**Crystals that contain nitrogen screened by band gap**

Calculations with r2SCAN in VASP 6.6.1 were made for one candidate after another, to find among 13 crystals that contain nitrogen one with a band gap of 1.3 eV within 0.1 eV. The crystal structures had been relaxed beforehand with PBEsol.

For all candidates, the mean atomic mass had been known in advance:

```
candidate           mean atomic mass (u)
Zr2Hf2NbN5 (Cm)                       70
Si3Ge3N8 (C2)                         30
Ga2InBN4 (Cm)                         40
Ti2NbCN2 (P-3m1)                      38
MgZn2Al2Si3N8 (Pm)                    25
SrTaNO2 (Pmm2)                        63
ScAl2InN4 (R3m)                       34
YScAl2In2N6 (P3m1)                    42
Na2Li2ScNbN4 (Pm)                     25
NbCr2MoN4 (Pmm2)                      44
Li5TiAs2N (P4/mmm)                    27
Nb3GeN (Cmcm)                         73
ScAl4BN6 (P3m1)                       21
```

For crystals that contain nitrogen, earlier results showed that the band gap was mostly smaller where the mean atomic mass was higher. The search made use of this. The first candidate was Nb3GeN, with a band gap of 0.0 eV. Since the value was below the target, the search moved to a lower mean atomic mass with SrTaNO2, at 63 u, which gave 1.3 eV. This was the crystal that had been looked for, and the search ended.